## A crystal with a chosen band gap on the k-point mesh from among crystals that contain yttrium

Which of 12 crystals that contain yttrium has a band gap on the k-point mesh of 2.32 eV, within 0.09 eV? Calculations with PBE+U in VASP 6.6.1 answer this, one candidate at a time. Gaps under 0.1 eV are given as zero. As a starting point, the following table lists the formation energy for each candidate, as known from earlier calculations.

| candidate | structure | formation energy (eV/atom) |
|---|---|---|
| YNiSn2O7 | Cmme | -2.19 |
| NaYCr3O8 | P3m1 | -2.31 |
| Gd2Y6Rh5C12 | C2/m | -0.38 |
| SrYFe2O5 | I4/mmm | -2.59 |
| Ba2YMn3O8 | P4/mmm | -2.71 |
| Y2MnNiO6 | P2_1/c | -2.87 |
| SrYV3O7 | Cmm2 | -2.80 |
| YVFeO4 | P2_1/m | -2.73 |
| Eu2Y4FeCu | Pmc2_1 | 0.06 |
| Na3YV2O8 | P-3m1 | -2.64 |
| EuYGaSi3 | Pnma | -0.46 |
| Y2CoO4 | Cmce | -3.09 |

Earlier results for crystals that contain yttrium show that those with a higher formation energy mostly have a smaller band gap on the k-point mesh. This guides the choice among the candidates. A first calculation, for Y2MnNiO6, gives 1.88 eV. To raise the result, a crystal with a lower formation energy is chosen, namely Y2CoO4 at -3.09 eV/atom, and it yields 2.28 eV. This is the crystal that was sought, and the search ends here.